At which pressure does the mean nearest-neighbour distance of SrCaZr2O6 (Imm2) reach 2.09 Å, within 0.01 Å? LDA calculations in ABINIT are used to find out. Runs are available only at 0, 5, 10, 15 and 20 GPa.

A first calculation at 15 GPa yields 2.07 Å. The result so far is too low. Since pressure usually brings the atoms closer together, the next run uses 10 GPa, which gives 2.09 Å. This meets the target of 2.09 Å within the allowed deviation. No further runs are needed.